## Share of N replaced by As as a control of the lattice parameter a in LaN (rock salt)

We determine the share of N replaced by As at which the lattice parameter a of LaN (rock salt) reaches 5.360 Å, within 0.050 Å, using RPBE calculations in SIESTA. Calculations are available only at 0, 25, 50, 75 and 100 %.

At 25 %, the first calculation yields 5.639 Å. Since the result exceeds the target and the direction of change is not yet known, a second run follows at 75 %, yielding 6.088 Å. The last step moved in the wrong direction, so the next run is at 0 %, on the other side. It gives 5.360 Å. With this, the search for 5.360 Å is complete after three runs.